Finding the share of Ge replaced by Sn that gives Mg2Ge (antifluorite) the volume per atom we want

I searched for the share of Ge replaced by Sn at which the volume per atom of Mg2Ge (antifluorite) is 24.04 Å³, give or take 0.20 Å³, using PBEsol in VASP 6.6.1. The setup allows runs at 0, 25, 50, 75 and 100 %, but not at any other setting.

At 100 %, the first result was 25.53 Å³. After the first result came back too high at an end of the range, the search could only go one way. 75 % was next in line and returned 24.47 Å³.

The step was in the right direction but too short, so the next run was at 50 %, giving 23.43 Å³. Neither of the adjacent settings 50 % and 75 % gets within the tolerance, although 24.04 Å³ lies between what they give. The best of them is 75 %, with 24.47 Å³. By linear interpolation the target would be reached at about 65 %, which is not one of the available settings.